Calculations with LDA, performed in VASP, were used to establish at which biaxial strain in the (001) plane the minimum direct gap of TiSiO4 (C2) came to 3.66 eV within a tolerance of 0.01 eV. These calculations were performed on structures relaxed in advance with PBE. No settings other than 0, +0.5, +1 and +1.5 % could be used for the runs.

A first calculation was carried out at +1.5 % and gave 3.61 eV. Since the first run already lay at an end of the range and fell below the target, the remaining choices lay on a single side. The search moved to +0.5 %, where the result was 3.71 eV. The last two results, joined by a straight line, pointed to roughly +1.00 %. Since +1 % was the nearest available setting, the run was made there, giving 3.66 eV. This value satisfied the tolerance set for the target, and the search finished after three runs in total.